Search for the share of Al replaced by Ga that brings the density of AlF3 (ReO3 type) to 3.872 g/cm³, within 0.040 g/cm³. The values are calculated with PET-MAD-S 1.6 in UPET. The calculations can be done at 0, 25, 50, 75 and 100 % and at no other setting.

Start at 0 %. Result: 2.991 g/cm³. The first run used a setting at one end of the range. Its result was too low. Only settings on one side remain. The next run uses 50 % and gives 3.507 g/cm³. Draw a straight line through the last two results. It meets the target at roughly 85 %. Next run: 75 %, giving 3.743 g/cm³. The last two runs define a straight line. It hits the target near 89 %. The run at 100 %, the nearest setting, gives 3.965 g/cm³. Neighbouring settings 75 % and 100 % bracket the target 3.872 g/cm³. Both results miss the tolerance. So no available setting works. The nearest result belongs to 100 %: 3.965 g/cm³. Interpolating linearly gives about 90 %.